Which of the crystals that contain sulfur had the wanted band gap

Among 11 crystals that contain sulfur, one was sought with a band gap of 1.5 eV, within 0.1 eV. The SG4 calculations, run in VASP, took one candidate at a time. Earlier calculations had already given the formation energy of each candidate, as listed below.

```
candidate   structure  formation energy (eV/atom)
AlAgS2          P-4m2                       -0.65
AlAgSeS    I2_12_12_1                       -0.60
AlCuS2         Pmn2_1                       -0.67
Ga3CuP2S2       P-4m2                       -0.45
AlAuSeS    I2_12_12_1                       -0.45
In2SeS         P4/nmm                       -0.40
In2SeS         P4/mmm                       -0.40
InS         rock salt                       -0.40
Cu2SnS3          Imm2                       -0.32
AlCuSeS    I2_12_12_1                       -0.65
Ga2TeS2        I4_1md                       -0.53
```

Among crystals that contain sulfur, a higher formation energy had mostly gone together with a smaller band gap in earlier results. The search made use of this.

The calculation for InS, the first candidate, gave 0.0 eV. Since the value was below the target, AlAgS2 was tried next, with a lower formation energy of -0.65 eV/atom. The result was 1.5 eV. This settled it: AlAgS2 reached 1.5 eV, meeting the target of 1.5 eV after two runs.